Density across a set of crystals that contain titanium

This section looks for a density of 10.1 g/cm³, to within 0.3 g/cm³, among 13 crystals that contain titanium. The density of each candidate is computed separately with SCAN in VASP. The mean atomic mass of each candidate is already known and is listed below.

| candidate | structure | mean atomic mass (u) |
|---|---|---|
| TiVN2 | Pmm2 | 31.71 |
| CaTiO3 | P4mm | 27.19 |
| Ti2SiGe | Pmma | 49.11 |
| TiSiC2 | P3m1 | 24.99 |
| TiAlPt2 | P4/mmm | 116.25 |
| TiC | rock salt | 29.94 |
| Ti4CS | I-4m2 | 39.26 |
| Ti2MnOs | Heusler | 85.23 |
| MgTi4InC2 | P-6m2 | 44.33 |
| TiTaNbCo9 | P4mm | 71.01 |
| TiTaVSi6 | P2 | 49.81 |
| Ti2AlC | R3m | 33.68 |
| Hf2TiRuN4 | Pmmm | 70.24 |

Since earlier results for crystals that contain titanium mostly pair a higher mean atomic mass with a higher density, the candidates are chosen accordingly. The first candidate is MgTi4InC2, with a density of 4.9 g/cm³. The result falls short of the target. The next candidate therefore has a higher mean atomic mass: Ti2MnOs (85.23 u), which gives 10.3 g/cm³. This crystal meets the target of 10.1 g/cm³ within the tolerance, and the search stops.